This section looks for a crystal among 12 crystals that contain sulfur whose density is 7.80 g/cm³, within 0.10 g/cm³. Candidates are calculated one after another with PBE+D3(BJ) in VASP. Known values of mean atomic mass for all candidates are listed here.

```
candidate   structure  mean atomic mass (u)
NbMoS4          P-6m2                 52.85
Pt3Te2Se3S       P3m1                123.27
NbWS4              Pm                 67.50
ZrWTeS3         P-6m2                 83.14
MoSnS4           C2/m                 57.15
Mo2TeSeS2          Pm                 77.10
ScTaTe2S2        P3m1                 90.87
Pt2SnS6         P-3m1                 77.91
HfNbMo2S8       P-6m2                 59.98
Sb4Se3S3       Pmc2_1                 82.01
TaPtS4           P2/m                 84.05
TiPtTe3S           Pm                109.63
```

For crystals that contain sulfur, earlier results suggest that the density is mostly higher where the mean atomic mass is higher. Candidates are chosen with this in mind.

For Pt2SnS6, the first candidate, the result is 6.76 g/cm³.

That is too low, so a crystal with a higher mean atomic mass comes next: ScTaTe2S2, with 90.87 u. It gives 6.43 g/cm³.

The result for ScTaTe2S2 moved away from the target, against the rule of thumb, so mean atomic mass is not all that counts. The search goes on. With the result too low, TiPtTe3S follows, having a higher mean atomic mass of 109.63 u. It gives 7.83 g/cm³.

That is within the tolerance: the crystal sought is TiPtTe3S, with 7.83 g/cm³, found after three runs.